**Biaxial strain in the (001) plane as a means of setting the c-axis product of resistivity and mean free path of Al (fcc)**

At which biaxial strain in the (001) plane does the c-axis product of resistivity and mean free path of Al (fcc) reach 5.192 ×10⁻¹⁶ Ω m², within 0.010 ×10⁻¹⁶ Ω m²? This was determined by PBEsol calculations in the unnamed code. The setting may take the values -1.5, -0.75, +0.75 and +1.5 % and no others.

The first run, at −1.5 %, gives 4.933 ×10⁻¹⁶ Ω m². The value from the first run, taken at an end of the range, was too low. Since the search cannot go further in that direction, it proceeds to −0.75 %, where the value is 4.944 ×10⁻¹⁶ Ω m².

Since the last change was in the correct direction but insufficient, +0.75 % is tried next and yields 5.068 ×10⁻¹⁶ Ω m². From a linear estimate based on the last two runs, about +2.25 % is expected to give the target. The calculation is therefore run at +1.5 % and returns 5.185 ×10⁻¹⁶ Ω m². As this lies within the tolerance around the target value, 5.192 ×10⁻¹⁶ Ω m², the search stops here after four runs.

The complete set of runs, in the order in which they were made, is given in the following table.

| strain (%) | c-axis product of resistivity and mean free path (×10⁻¹⁶ Ω m²) |
|---|---|
| −1.5 | 4.933 |
| −0.75 | 4.944 |
| 0.75 | 5.068 |
| 1.5 | 5.185 |